This page tracks a search: what pressure brings the band gap of MoTeSe (P6_3mc) to 0.484 eV, to within 0.020 eV? The calculations use rev-vdW-DF2 in Quantum ESPRESSO 7.5. We can run the calculations only at 0, 2, 4 and 8 GPa.

We start at 0 GPa and get 0.614 eV. Our first run sits at an extreme setting, and its value comes out too high. Only settings on one side remain, so we try 4 GPa next, which gives 0.415 eV. A straight line through the last two points meets the target at roughly 2.6 GPa. At 2 GPa, the nearest setting, we get 0.498 eV. This meets the target of 0.484 eV within the tolerance, which ends the search after three runs.